Of 10 films with (0001) faces, which reaches an ionisation energy of 4.6 eV, within 0.1 eV? Calculations with PBE in Quantum ESPRESSO 7.5 answer this, one candidate at a time. Earlier calculations provide the band gap listed below for each candidate.

```
candidate        crystal structure                     film  band gap (eV)
Y2O3(0001)                   P-3m1                   17.7 Å          4.149
La2Br3Cl3(0001)                  –   9 Å, Br at the surface          3.251
SrCd2P2(0001)                    –  15 Å, Cd at the surface          0.683
Mg2TiSiO6(0001)                  –   9 Å, Si at the surface          3.436
LaI3(0001)                  P6_3/m                    9.2 Å          2.146
MgSnO3(0001)                   R-3                   19.0 Å          2.720
Si(0001)                  P6_3/mmc          9.5 Å, H-capped          0.898
Si3N4(0001)                      –    7 Å, N at the surface          1.876
Si2SeO3(0001)                    –   7 Å, Se at the surface          2.328
Na3Sb(0001)               P6_3/mmc                   14.3 Å          0.510
```

Within films with (0001) faces, earlier results show band gap and ionisation energy mostly rising together, a larger band gap with a higher ionisation energy. This guides the search.

The search starts with Mg2TiSiO6(0001), which gives 7.2 eV.

This is too high, so the next candidate has a smaller band gap: Si(0001), with 0.898 eV. It gives 4.6 eV.

This meets the target within the tolerance, so the search ends here with this crystal.